The aim is to find the biaxial strain in the (0001) plane at which SiO2 (P3_121) has a density of 2.531 g/cm³, to within 0.007 g/cm³. Calculations were carried out with PBEsol in VASP. Results can be obtained at -1, 0, +1 and +2 %, but not at intermediate or further settings.

The value obtained at 0 %, the starting point, is 2.578 g/cm³.

The result up to this point is too high. Given that stretching a crystal usually lowers its density, the setting +1 % is taken next, and it gives 2.530 g/cm³.

The tolerance is satisfied with this run, which concludes the search after two runs.